The aim is an ionisation energy of 5.423 eV for InP (zinc blende), within 0.001 eV, and the setting to vary is the thickness of a film with (110) faces. Each run is an LDA calculation in VASP. These values rest on structures that had already been relaxed, using PBE rather than the present method. I can only run the calculation at 4.2, 6.3, 8.4 and 10.5 Å, so I will restrict the search to these settings.

Starting at 4.2 Å, I find 5.598 eV.
My first run used a setting at one end of the range, and the value came out too high. That leaves settings on one side only, so I try 6.3 Å next, which gives 5.423 eV.
This is near enough to 5.423 eV, and the search is finished.